The aim is to find which of 12 crystals of space group R3m that contain phosphorus has a band gap of 1.27 eV, within 0.06 eV. The band gap is calculated with r2SCAN in VASP, one candidate at a time. All structures had first been relaxed using PBEsol, and these calculations start from the relaxed geometries. The table lists each candidate together with its mean atomic mass, which is already known.

```
candidate   mean atomic mass (u)
Ga4Sb2AsP                     79
In4AsP3                       78
Ga4AsP3                       56
Al2In3P4N                     54
In2PN                         69
Ga4InAsP4                     59
Al2In2As3P                    67
In2BiP                       117
GaInAsP                       73
Al4AsP3                       34
CdSnSbP                       96
AlGa4AsP4                     50
```

Earlier results for crystals of space group R3m that contain phosphorus show that those with a higher mean atomic mass mostly have a smaller band gap. This guides the choice of candidates.

The calculation for Ga4Sb2AsP, the first candidate, gives 0.00 eV. The result lies below the target, so the search turns to AlGa4AsP4, whose mean atomic mass of 50 u is lower. Its calculated value is 1.61 eV. From the last two results, a linear estimate puts the target at a mean atomic mass of about 56 u. The best match among the remaining candidates is Ga4AsP3, with 56 u. It gives 1.62 eV. The result for Ga4AsP3 moved away from the target, against the rule of thumb, so the mean atomic mass is not the only factor that matters. The search continues. Because the last result is too high, the search moves to a crystal with a higher mean atomic mass, namely Al2In2As3P (67 u). The result is 1.28 eV. The search is complete: Al2In2As3P gives 1.28 eV, close enough to 1.27 eV, after four runs.